The mean nearest-neighbour distance of Fe3Co3Ni2 (Pmmm) as a function of the pressure

This section asks which pressure gives Fe3Co3Ni2 (Pmmm) a mean nearest-neighbour distance of 2.4367 Å, within 0.0009 Å. Each run is a PBEsol calculation in VASP. Runs are only possible at the following settings: 0, 2, 4 and 6 GPa.

Our first run is at 0 GPa and gives 2.4497 Å. It is well established that pressure usually brings the atoms closer together. With the current value too high, the sensible next choice is 4 GPa, and it yields 2.4369 Å. That meets the target: at 4 GPa, the result is 2.4369 Å, after two runs in total.